At which biaxial strain in the (0001) plane does the volume per atom of Si3N4 (P31c) come to 10.47 Å³, within a tolerance of 0.02 Å³? This is established through calculations with PBEsol using GPAW 26.7.0. The set of permitted settings comprises -3, -2, -1 and 0 % and nothing beyond these.

The first run, at 0 %, gives 10.62 Å³. It is known that stretching a crystal usually gives it more volume. As the value at this stage is too high, the search proceeds to -1 %, which gives 10.47 Å³. With this result the target of 10.47 Å³ is met within the tolerance, and the search is complete.